# Searching among films that contain indium for a target electron affinity

Among 13 films that contain indium, we look for an electron affinity of 4.106 eV, allowing a tolerance of 0.040 eV. The electron affinity is computed with PBEsol in Quantum ESPRESSO 7.5, one candidate at a time.

Earlier calculations provide the band gap for every candidate. These values are collected below.

| candidate | crystal structure | film | band gap (eV) |
|---|---|---|---|
| AlGa2In2P5(11-20) | R3m | 4.0 Å | 1.85 |
| In5As2P3(100) | I-4m2 | 4.2 Å | 1.58 |
| Al3Ga5In2N10(11-20) | – | 8 Å, In at the surface | 1.42 |
| GaInAs2(100) | – | 12 Å, As at the surface | 0.89 |
| InTe(010) | C2/m | 4.4 Å | 0.75 |
| InN(110) | zinc blende | 7.1 Å | 0.63 |
| GaIn3N4(010) | Cm | 6.9 Å | 0.67 |
| In3As2N(11-20) | P3m1 | 4.0 Å | 1.45 |
| In4CdP4Se(11-20) | R3m | 4.2 Å | 1.73 |
| Ga2InSb3(100) | Imm2 | 4.4 Å | 0.95 |
| LiInF4(010) | Pbcn | 17.6 Å | 3.18 |
| InCd2CuS4(100) | I-42m | 14.1 Å | 0.70 |
| GaIn2P3(11-20) | P3m1 | 8.1 Å | 1.26 |

For films that contain indium, earlier results indicate that the electron affinity is mostly smaller when the band gap is larger. The search makes use of this. The first candidate is In3As2N(11-20), with an electron affinity of 3.838 eV. With the result below the target, we continue with GaIn2P3(11-20), whose band gap is smaller at 1.26 eV. It gives 4.029 eV. From the last two results, a linear estimate suggests a band gap of about 1.18 eV. We therefore calculate Ga2InSb3(100), whose band gap of 0.95 eV is the closest left, and obtain 3.867 eV. The calculation for Ga2InSb3(100) does not follow the rule of thumb, since the result moves away from the target. Other factors besides the band gap matter, so we continue. Since the result is too low, the next candidate should have a smaller band gap. We choose GaIn3N4(010), with 0.67 eV, and obtain 4.783 eV. A straight line through the last two results puts the target at a band gap of about 0.88 eV. Of the crystals left, GaInAs2(100) comes nearest, with 0.89 eV, and gives 4.108 eV. This crystal matches the target of 4.106 eV within the tolerance and is the one that was looked for.